# Adjusting strain along [0001] under uniaxial stress to reach a chosen uniaxial stress in La2SeO2 (P-3m1)

This search looks for the strain along [0001] under uniaxial stress at which La2SeO2 (P-3m1) reaches a uniaxial stress of -1.2 GPa, within 0.2 GPa. I ran the calculations with PET-OMat-S in UPET. I can only run calculations at the following settings: -2, -1, +1 and +2 %.

I began with a run at -2 %, which gave -2.2 GPa.

The value so far is too low. Since more stretching needs more tensile stress, I moved to -1 %, which gave -1.1 GPa.

The result lies within the tolerance of the target, so no further runs are needed.

The exact target of -1.2 GPa corresponds to roughly -1.09 %, interpolated between the runs.